# Finding the biaxial strain in the (0001) plane that gives CuIr (WC type) the wanted mean nearest-neighbour distance

I am searching for the biaxial strain in the (0001) plane that brings the mean nearest-neighbour distance of CuIr (WC type) to 2.620 Å, within 0.001 Å. Each run is a PBEsol calculation in VASP 6.6.1. For this, I am restricted to runs at 0, +0.75, +1.5 and +2.25 %.

Run 1 at 0 %: 2.630 Å. My starting point was already at the end of the range, and the result there was too high. That leaves only one direction to go, so the next run was +1.5 %, which gave 2.623 Å.

The last two runs, joined by a straight line, point to about +2.14 %. The closest I can take is +2.25 %, which gives 2.619 Å. Close enough to 2.620 Å. Search done.